# Searching crystals of space group Imm2 for a given shear modulus

Among 13 crystals of space group Imm2, we look for one with a shear modulus of 35 GPa ± 4 GPa. Candidates are calculated one by one with PET-OMat-S in UPET.

Table: mean nearest-neighbour distance for each candidate, from earlier calculations.

```
candidate   mean nearest-neighbour distance (Å)
Ta2AsP                                   2.5579
TaNbAl2O8                                1.9155
Si5C                                     2.0714
Ga2InP3                                  2.4118
ZrMoP2                                   2.5192
Si4GeSn5                                 2.5726
Si2Ge7Sn                                 2.4730
YScInN3                                  2.3104
ZrVN2                                    2.1574
GaIn4Sb2P3                               2.6300
LaZnCu                                   2.7870
HfCrN2                                   2.1267
GePb3C2                                  2.4163
```

Earlier results for crystals of space group Imm2 show that those with a larger mean nearest-neighbour distance mostly have a lower shear modulus. This guides the choice.

The search starts with TaNbAl2O8, which gives 87 GPa.

The result is above the target. A larger mean nearest-neighbour distance is needed, so ZrVN2 (2.1574 Å) comes next and gives 153 GPa.

Here the rule of thumb fails: ZrVN2 moved the result away from the target. Mean nearest-neighbour distance is not the whole story. The search goes on. Since the value is too high, the next candidate has a larger mean nearest-neighbour distance: GaIn4Sb2P3, with 2.6300 Å. Result: 26 GPa.

The last two results give a linear estimate of about 2.5965 Å for the mean nearest-neighbour distance. Among the rest, Si4GeSn5 (2.5726 Å) is nearest. It gives 34 GPa.

This is the crystal sought, and the search stops here after four runs.